# Search among crystals of space group I4mm that contain copper for a given density

We search 10 crystals of space group I4mm that contain copper for a density of 9.450 g/cm³, within 0.100 g/cm³. One candidate is calculated at a time, with PBEsol in Quantum ESPRESSO 7.5.

For all candidates, the mean atomic mass is known in advance:

```
candidate  mean atomic mass (u)
NiCu4Ag2                     76
NiCuRu                       74
SrCuPbO4                     60
BaCuPbO4                     67
LaGa3Cu                      82
BaHfCuO4                     63
GaCuAg                       80
CuAgRu                       91
CoCu3Ag                      71
BaTiCuO4                     45
```

The choice follows a trend seen in earlier results for crystals of space group I4mm that contain copper. When the mean atomic mass is higher, the density is mostly higher too.

First we calculate NiCu4Ag2. The density is 9.894 g/cm³.

Too high. We pick a candidate with a lower mean atomic mass, CoCu3Ag (71 u). The result is 9.699 g/cm³.

The result is above the target. Next is BaHfCuO4, whose mean atomic mass is lower, at 63 u. It gives 8.014 g/cm³.

Linear estimate: a mean atomic mass of about 70 u. Nearest remaining candidate: BaCuPbO4 (67 u). Result: 8.178 g/cm³.

The search ends without a match. Based on the results so far and the search rule, the wanted crystal should have a mean atomic mass between 67 u and 71 u. No untried candidate has a mean atomic mass in that range. The closest result was for CoCu3Ag, with 9.699 g/cm³.